Selecting one of the crystals of space group R-3m by its effective electron mass

Among 9 crystals of space group R-3m, we seek one whose effective electron mass is 0.33 mₑ, to within 0.06 mₑ. Each candidate is calculated in turn with mBJ, using VASP. All structures entered the calculations in the form obtained from an earlier relaxation with r2SCAN.

For each candidate, the minimum direct gap has already been calculated. The table gives these values.

| candidate | minimum direct gap (eV) |
|---|---|
| Cs2LiInCl6 | 4.78 |
| Sr3As2O8 | 6.33 |
| KN3 | 5.98 |
| Ga4Cl7 | 3.70 |
| Sr2HgB2O6 | 3.29 |
| NaN3 | 5.72 |
| HfSi5N8 | 3.15 |
| LiN3 | 5.11 |
| TaCuN2 | 0.86 |

Among crystals of space group R-3m, a larger minimum direct gap has mostly gone together with a larger effective electron mass in earlier results. We use this tendency to choose among the candidates. For Sr3As2O8, the first candidate, the effective electron mass is found to be 0.50 mₑ. This is too high, so a crystal with a smaller minimum direct gap is taken next: KN3, with a minimum direct gap of 5.98 eV. It gives 1.83 mₑ. The result for KN3 does not follow the expected tendency, moving away from the target. We conclude that the minimum direct gap is not all that counts and carry on. As the result is too high, we proceed to HfSi5N8, whose minimum direct gap of 3.15 eV is smaller. The calculation gives 0.51 mₑ. The result exceeds the target. We therefore turn to TaCuN2, whose minimum direct gap is smaller at 0.86 eV, and obtain 0.35 mₑ. This crystal is therefore the one sought, and the search ends here.